The aim here is to find which of 9 films with (110) faces that contain oxygen has an ionisation energy of 6.897 eV within 0.100 eV, calculating the ionisation energy with LDA in VASP for one candidate at a time. For each candidate, the band gap is already known from previous calculations and is shown below.

| candidate | crystal structure | film | band gap (eV) |
|---|---|---|---|
| ZrO2(110) | I4_1/amd | 5.6 Å | 3.96 |
| CdO(110) | zinc blende | 14.2 Å | 0.27 |
| Mg3Cd2O5(110) | – | 8 Å, Cd at the surface | 0.89 |
| ZrHfO4(110) | I4_1/a | 5.3 Å | 2.80 |
| Sc2Si2O7(110) | C2/m | 5.0 Å | 3.66 |
| Si6SbN5O3(110) | – | 14 Å, Sb at the surface | 0.65 |
| Si2N2O(110) | Cmc2_1 | 9.3 Å | 3.60 |
| NbBO4(110) | I4_1/amd | 4.4 Å | 2.47 |
| GaPO4(110) | C222_1 | 4.8 Å | 4.37 |

Since earlier results for films with (110) faces that contain oxygen mostly pair a larger band gap with a higher ionisation energy, candidates were chosen with this in mind.

Sc2Si2O7(110) is taken first, and its ionisation energy comes to 7.290 eV. Since the result lies above the target, the next candidate has a smaller band gap. It is ZrHfO4(110), at 2.80 eV, and it gives 5.402 eV. A linear estimate from the two latest results places the target near a band gap of 3.48 eV, so Si2N2O(110), whose band gap of 3.60 eV is the closest among those remaining, is next. It gives 6.939 eV. This is the crystal that was sought, and the search ends here.